What we set out to find was the pressure that brought the elastic constant C12 of SiO2 (P4_12_12) to 10.46 GPa within 2.00 GPa, using PET-OMAD-S calculations in UPET. Only the settings 0, 1.5, 3 and 6 GPa are admissible for the calculations.

The first run, at 0 GPa, gave 1.75 GPa.
That first run, at the outermost setting, gave a value that was too low. Nothing lay past it, so we went the other way to 3 GPa, and the result was 17.76 GPa.
Joining the last two results with a straight line pointed to about 1.6 GPa for the target. The run at 1.5 GPa, the nearest available setting, gave 10.85 GPa.
So we had hit the target within the tolerance and stopped.